Here the biaxial strain in the (001) plane is varied until the density of NiPdPtRu3 (Pmm2) comes to 13.274 g/cm³, allowing 0.030 g/cm³ either way. Each run is a PBE calculation in VASP 6.6.1. Of all the settings one might want, only -1, 0, +1 and +2 % can actually be computed.

At +1 % the result is 13.073 g/cm³. So far the result is too low, and because stretching a crystal usually lowers its density, the search moves to -1 %. That run gives 13.349 g/cm³. Fitting a straight line to the last two runs gives roughly -0.5 %. Taking the nearest available setting, 0 %, the result is 13.216 g/cm³. No setting hits the target. The target of 13.274 g/cm³ lies between the results for -1 % and 0 %, which are neighbouring settings, but neither result is within tolerance. The closest is 0 %, with 13.216 g/cm³. A straight line between the two results reaches the target at about -0.4 %.